Matching a mean nearest-neighbour distance within crystals that contain yttrium

We search 12 crystals that contain yttrium for a mean nearest-neighbour distance of 2.83 Å within 0.03 Å, running SevenNet-l3i5 in SevenNet for one candidate after another.

The mean atomic mass is available for each candidate beforehand:

```
candidate	structure	mean atomic mass (u)
Y2ScInN4	R-3m	49.20
YHF2	P4/mmm	31.98
CeYCu4Si2Ge2	P4mm	68.46
LaYCo2O6	P-3m1	44.17
La3YO	Pm-3m	104.33
YTaO4	P4/nbm	55.64
YP	rock salt	59.94
YScAl2O6	R3	28.38
Y2Sc3AlN6	P3m1	35.31
La2YTiO6	P3m1	51.06
YZn	CsCl type	77.14
LuYSi2O7	C2/c	39.28
```

The choice of candidate follows a trend seen in earlier results for crystals that contain yttrium: a higher mean atomic mass mostly comes with a larger mean nearest-neighbour distance.

1. The first candidate is YZn, with a mean nearest-neighbour distance of 3.10 Å.
2. That is too high, so a crystal with a lower mean atomic mass comes next: YP, with a mean atomic mass of 59.94 u. It gives 2.84 Å.

This crystal meets the target of 2.83 Å within tolerance, so the search stops.